# Finding the pressure that gives MgZnO2 (P-6m2) a desired lattice thermal conductivity at 300 K

The question addressed here is at which pressure the lattice thermal conductivity at 300 K of MgZnO2 (P-6m2) reaches 31.71 W/(m K), within 0.30 W/(m K), and it is answered by PBEsol calculations in VASP 6.6.1. Calculations are available only at 0, 1.5, 3 and 4.5 GPa, so the answer can be given only in terms of these settings.

A first calculation at 4.5 GPa gives a value of 33.21 W/(m K). The opening run used a setting at the limit of the range, and its value turned out to be too high. This left only one side of the range open, so the search moved on to 3 GPa, where the value was 31.53 W/(m K). This lies within the tolerance of the target, and the search therefore ends here. Interpolation between the calculated points places the setting for exactly 31.71 W/(m K) at about 3.16 GPa.